Runs with PBEsol in the unnamed plane-wave code search for the pressure that brings the shortest interatomic distance of WSi2 (I4/mmm) to 2.585 Å, within 0.001 Å. At -2, -1, 0, 0.9, 2.1, 4.5, 9, 15 and 22.5 GPa a run is possible, and at no other setting.

Run one: 0 GPa, giving 2.587 Å. The value so far is too high. Since pressure usually brings the atoms closer together, the next setting is 2.1 GPa. It gives 2.582 Å. A straight line through the last two runs reaches the target near 0.84 GPa. The nearest available setting is 0.9 GPa, which gives 2.585 Å. Here the search ends, since the result is within the tolerance.